## Finding the strain along [110] under uniaxial stress that gives PbS (rock salt) a set mean nearest-neighbour distance

Target: a mean nearest-neighbour distance of 2.9933 Å for PbS (rock salt), within 0.0005 Å. Calculations with PBE in GPAW 26.7.0 search over strain along [110] under uniaxial stress. Available settings for runs: 0, +1.5, +3 and +4.5 %, and none in between.

At 0 %, the result is 2.9999 Å. The first run used the extreme setting and gave a value that is too high, so only settings on one side remain. The next is +1.5 %, which gives 2.9969 Å.

On a straight line through the last two points, the target lies at about +3.3 %. A run at the nearest setting, +3 %, gives 2.9934 Å. That is close enough to 2.9933 Å, within tolerance, so no further run is made.